We look among 11 crystals that contain silicon for one whose minimum direct gap is 1.45 eV, to within 0.04 eV. Each candidate is calculated separately with LDA in CP2K 2026.2. Here is the mean nearest-neighbour distance of each candidate, known from earlier calculations:

```
candidate   structure  mean nearest-neighbour distance (Å)
SiGe4           I-4m2                                 2.40
SiGe3              Cm                                 2.38
Si2Ge4SnPb        I-4                                 2.44
SiGeSn             Cm                                 2.43
MgSiAs2         I-42d                                 2.41
Zn2SiGeP4          Pc                                 2.26
Si2PbC3         I-4m2                                 1.94
In2SiGeO7          Cm                                 1.74
Si11Ge          P-4m2                                 2.34
TiSiO4        P-42_1m                                 1.79
Si2Ge              Cm                                 2.34
```

The choice is guided by earlier results for crystals that contain silicon, in which a larger mean nearest-neighbour distance mostly meant a smaller minimum direct gap.

Starting with Si2Ge4SnPb, we get a minimum direct gap of 0.37 eV. Below target. Next is Si2PbC3, with a smaller mean nearest-neighbour distance of 1.94 Å. Result: 1.43 eV. That settles it. This crystal is the one looked for.